The goal is to find the biaxial strain in the (11-20) plane that gives AlCuO2 (P6_3/mmc) a mean nearest-neighbour distance of 1.8158 Å, within 0.0030 Å. Calculations with MACE-MPA-0+D3(BJ) in MACE are used for this. The calculations can only be done at -3.6, -2.4, -1.2 and 0 %.

At 0 %, the first run gives 1.8762 Å. So far the result is too high. Since stretching a crystal usually moves its atoms apart, the next setting should be -2.4 %. The run with -2.4 % gives 1.8357 Å. I drew a straight line through the last two results. It meets the target at about -3.6 %. The nearest setting is -3.6 %, which gives 1.8168 Å. The result matches 1.8158 Å within the tolerance. So the search stops after three runs.